Among 14 crystals that contain tin, I look for one with a volume per atom of 24.768 Å³, within 0.800 Å³, calculating one candidate at a time with rev-vdW-DF2 in VASP 6.6.1. Each candidate's mean atomic mass, already known beforehand, is in the table below.

```
candidate   structure  mean atomic mass (u)
Sn2Te5SeC        P3m1                107.38
SnPb2Te2Se       P3m1                144.55
CdSnBr4          C2/m                 91.79
Ge2Sn2TeS3         Pm                 75.81
Ge2Sn3C9          R3m                 43.53
CuSn7O8            Cm                 63.91
CdSn5O6          Cmm2                 66.83
TaReSn2S8        P2/m                 71.75
Ta2SnSe4S2       P3m1                 95.62
ZnSnO2           Aem2                 54.02
ZrWSnSe6         P3m1                 96.40
HfSn2Se5S          Cm                 93.65
HfSi5SnC5        P3m1                 41.47
Zr2Sn2Se7S       P3m1                 83.73
```

The choice follows a trend from earlier results for crystals that contain tin: a higher mean atomic mass mostly comes with a larger volume per atom.

For CdSnBr4, the first candidate, the volume per atom comes out at 31.527 Å³.

That is too high, so I take a crystal with a lower mean atomic mass next: CuSn7O8, whose mean atomic mass is 63.91 u. It gives 18.025 Å³.

A linear estimate places the target at a mean atomic mass near 77.83 u. Among the remaining crystals, Ge2Sn2TeS3 with 75.81 u is closest. It gives 25.105 Å³.

That is within the tolerance, so this is the crystal the search was for.